Looking through crystals that contain aluminium for a set value of formation energy

The question: which of 11 crystals that contain aluminium has a formation energy of −0.8917 eV/atom, within 0.0700 eV/atom? We calculate the formation energy with MS-PBEl in VASP 6.6.1, one candidate at a time. For reference, these are the mean nearest-neighbour distances of the candidates from earlier calculations.

| candidate | structure | mean nearest-neighbour distance (Å) |
|---|---|---|
| V2Al | I4/mmm | 2.5760 |
| AlGa2Ag3O6 | C2/m | 1.9920 |
| Hf2AlSi2 | Immm | 2.5563 |
| V6AlSn | Pm-3 | 2.4471 |
| TaAl6Cu | P4/mmm | 2.7612 |
| CaAlAsO | P6_3mc | 2.0946 |
| BaAl2SnO6 | P4/mmm | 2.0179 |
| Zr2AlSi2 | Immm | 2.5835 |
| TaAl3 | I4/mmm | 2.7217 |
| ZrHf2AlN | Cmc2_1 | 2.3654 |
| Hf3AlN | Cmcm | 2.3603 |

For crystals that contain aluminium, earlier results suggest a simple rule: a larger mean nearest-neighbour distance mostly means a higher formation energy. We follow it here.

Our first calculation, for TaAl6Cu, gives −0.1071 eV/atom. Too high, so we move to a smaller mean nearest-neighbour distance and try V6AlSn (2.4471 Å), which gives −0.1314 eV/atom. That is too high, so next we take a crystal with a smaller mean nearest-neighbour distance: CaAlAsO, whose mean nearest-neighbour distance is 2.0946 Å. It gives −1.8810 eV/atom. A linear estimate from the last two results points to a mean nearest-neighbour distance of roughly 2.2939 Å. The closest remaining candidate is Hf3AlN, at 2.3603 Å, which gives −0.9321 eV/atom. This crystal meets the target, and we stop after four runs.